### Which thickness of a film with (10-10) faces gives Ta2C (CdI2 type) the mean nearest-neighbour distance we want

You want to know what thickness of a film with (10-10) faces brings the mean nearest-neighbour distance of Ta2C (CdI2 type) to 2.1590 Å, give or take 0.0010 Å. I find out with r2SCAN in the unnamed code. The available runs cover 8, 10.7, 13.4 and 16.1 Å, with nothing in between.

The first result, at 16.1 Å, is 2.1633 Å. The first run was made at an extreme of the available settings, and the value obtained was too high. Only the settings on one side therefore remain, and 10.7 Å is taken next. It gives 2.1526 Å. The target lies between the results at 10.7 Å and 16.1 Å, so I try 13.4 Å, which lies between them. It gives 2.1591 Å. That settles it: 13.4 Å gives 2.1591 Å, within range of 2.1590 Å.